This search varies the pressure for CdS (wurtzite). The target mean nearest-neighbour distance is 2.477 Å, within 0.002 Å. Each run is a calculation with PBEsol in Quantum ESPRESSO. Calculations can be done at 0, 1, 2 and 4 GPa and at no other setting.

Start at 0 GPa. The run gives 2.525 Å.

The value is too high. We know that pressure usually brings the atoms closer together. So we move to 1 GPa. The result is 2.512 Å.

Drawing a straight line through the last two results points to about 3.7 GPa. The next run is at 4 GPa, the nearest possible. It gives 2.477 Å.

The result is close enough to the target. No further run is needed.